### A target band gap among crystals that contain zinc

The question: which of 9 crystals that contain zinc has a band gap of 6.06 eV, within 0.08 eV? We calculate the band gap with M06-2X in VASP 6.6.1, one candidate at a time. For the structures, we relied on a prior relaxation with r2SCAN. The mean atomic mass is already known for every candidate, as listed below.

| candidate | structure | mean atomic mass (u) |
|---|---|---|
| Mg2ZnHgTe4 | I-42m | 103.1 |
| Mg2ZnHgTe3S | Cm | 91.2 |
| Mg2ZnHgTe2S2 | Fmm2 | 79.2 |
| Zn2GaCuTe4 | I-42m | 96.8 |
| Zn3Se2S | P3m1 | 64.4 |
| Mg2ZnHgTeS3 | Cm | 67.3 |
| Mg2ZnHgS4 | I-42m | 55.4 |
| ZnGeN2 | Pna2_1 | 41.5 |
| Zn2SO | Pmc2_1 | 44.7 |

The choice is guided by earlier results for crystals that contain zinc, in which those with a higher mean atomic mass mostly have a smaller band gap.

Our first calculation, for Mg2ZnHgS4, gives 5.18 eV. Since the result is below the target, we pick ZnGeN2, with a lower mean atomic mass of 41.5 u. Result: 6.76 eV. A linear estimate from the last two results points to a mean atomic mass of roughly 47.7 u. The closest remaining candidate is Zn2SO, at 44.7 u, which gives 5.20 eV. Let's close this search. Our rule and the runs so far tell us the right crystal should sit between 41.5 u and 44.7 u in mean atomic mass. There is no remaining candidate in that interval. Of everything we computed, ZnGeN2 came closest, with 6.76 eV.